This search looks for a crystal with a minimum direct gap of 1.6 eV, within 0.1 eV, among 13 crystals that contain nitrogen. Each candidate is calculated separately with HSE06 as implemented in VASP. Geometries were taken from a prior relaxation with PBEsol.

Known values of the mean atomic mass are available for all candidates and are given in the following table.

| candidate | structure | mean atomic mass (u) |
|---|---|---|
| SrVN2 | P2_1/c | 41.64 |
| Si5SnN8 | I-4 | 26.51 |
| Sc2Al3Ga2N7 | Cm | 29.17 |
| Na6I3N | Fm-3m | 53.26 |
| Y6ScAlN8 | P2/m | 44.84 |
| YInN2 | P-3m1 | 57.94 |
| GaIn3N4 | P3m1 | 58.78 |
| B2PN | P3m1 | 16.65 |
| Al2GaInN4 | P-42m | 36.82 |
| Si5PbN8 | F-43m | 32.83 |
| Sc2GaN3 | P-3m1 | 33.61 |
| Y2ScInN4 | P2/m | 49.20 |
| Ca3SbN | Pm-3m | 51.20 |

Within crystals that contain nitrogen, earlier results associate a higher mean atomic mass mostly with a smaller minimum direct gap, which guides the choice. The first calculation, for Si5SnN8, gives 5.0 eV. As the result lies above the target, GaIn3N4 is chosen next for its higher mean atomic mass of 58.78 u. It yields 1.0 eV. A linear estimate from the last two results puts the target near a mean atomic mass of 53.94 u. The nearest remaining candidate is Na6I3N (53.26 u), which yields 1.5 eV. This lies within the tolerance, which identifies this crystal as the one sought.